Among 10 crystals of space group Pmn2_1, a crystal is sought whose minimum direct gap is 2.549 eV, to within 0.090 eV. For this purpose the minimum direct gap is calculated candidate by candidate with PBE using SIESTA. Prior to these calculations, the structures had been relaxed with PBEsol.

The mean atomic mass of each candidate is already known and is listed in the table below.

```json
[
  {"candidate": "ZnCu2SiS4", "mean atomic mass (u)": 44},
  {"candidate": "LiGaSeS", "mean atomic mass (u)": 47},
  {"candidate": "AlGaO3", "mean atomic mass (u)": 29},
  {"candidate": "CdSO4", "mean atomic mass (u)": 35},
  {"candidate": "FeTeSe", "mean atomic mass (u)": 87},
  {"candidate": "Sr2Ca2SiGe", "mean atomic mass (u)": 59},
  {"candidate": "TaNbO5", "mean atomic mass (u)": 51},
  {"candidate": "HgSO4", "mean atomic mass (u)": 49},
  {"candidate": "SiGeO4", "mean atomic mass (u)": 27},
  {"candidate": "GeSnO4", "mean atomic mass (u)": 43}
]
```

Among crystals of space group Pmn2_1, earlier results indicate that the minimum direct gap is mostly smaller where the mean atomic mass is higher. The candidates are selected with this in mind. As the first candidate, GeSnO4 is taken. Its minimum direct gap comes out as 0.797 eV. This result is too low, so a crystal with a lower mean atomic mass is taken next: SiGeO4, with a mean atomic mass of 27 u. It gives 2.578 eV. For SiGeO4, a value of 2.578 eV is found, which lies within the tolerance, and the search ends after two runs.